### Target minimum direct gap for Zn2SeS (P3m1): search over biaxial strain in the (0001) plane

At which biaxial strain in the (0001) plane does the minimum direct gap of Zn2SeS (P3m1) come to 1.36 eV, within 0.01 eV? Calculations with PBEsol in VASP 6.6.1 are used to answer this. Runs can be performed at 0, +1.5, +3 and +4.5 %, and at no other setting.

A first calculation at 0 % gives 1.40 eV. The first run used the extreme setting at one end of the available range, and its value was already too high. Only settings on one side of it could therefore bring the value down, and the next run used +1.5 %, which gave 1.39 eV. The last step went in the right direction but not far enough. The next run, further on at +3 %, gives 1.36 eV. This lies within the tolerance of the target value, and the search ends here.